**Finding a crystal with a set minimum direct gap among crystals of space group I-42d**

To find which of 9 crystals of space group I-42d reaches a minimum direct gap of 0.454 eV within 0.070 eV, we ran PBEsol+D3(BJ) calculations in GPAW 26.7.0, one candidate at a time. The crystal structures had been relaxed with r2SCAN before these calculations. The table below gives the known mean atomic mass of each candidate.

```
candidate  mean atomic mass (u)
AlAgSe2                      73
GaAlN2                       31
GaAlP2                       40
ZnBeO2                       27
Cd2TeSe                     108
Be2TeSe                      56
Mg2TeSe                      64
GaAlAs2                      62
ZnBeSe2                      58
```

The choice followed earlier results for crystals of space group I-42d, in which a higher mean atomic mass was mostly accompanied by a smaller minimum direct gap.

1. A first calculation for GaAlAs2 gave 1.209 eV.
2. Too high. The next candidate, AlAgSe2, had a higher mean atomic mass of 73 u and came out at 1.110 eV.
3. The value was above the target. We moved to a higher mean atomic mass and took Cd2TeSe (108 u), which gave 0.466 eV.

The result was within the tolerance, and the search ended with this crystal.